At which pressure would the density of GaIn5As3N3 (P3m1) come to 7.336 g/cm³, within 0.070 g/cm³? This was determined by MACE-MPA-0 calculations in MACE 0.3.16. Calculations could be carried out only at 0, 5, 10 and 20 GPa.

A first calculation was made at 20 GPa. The result was 8.309 g/cm³. At this point the result was too high. It is known that pressure raises the density. The search therefore moved to 10 GPa, which gave 7.828 g/cm³. Following a straight line through the last two points, the target was expected at about -0.2 GPa. The next run, at 0 GPa, gave 7.182 g/cm³. Since the target fell between the values at 0 GPa and 10 GPa, 5 GPa was chosen next. It gave 7.534 g/cm³. No available setting met the tolerance. Settings 0 GPa and 5 GPa were neighbours whose results bracketed the target of 7.336 g/cm³, yet both fell outside the tolerance. The closest result, 7.182 g/cm³, came from 0 GPa. Linear interpolation between them placed the target at about 2.2 GPa.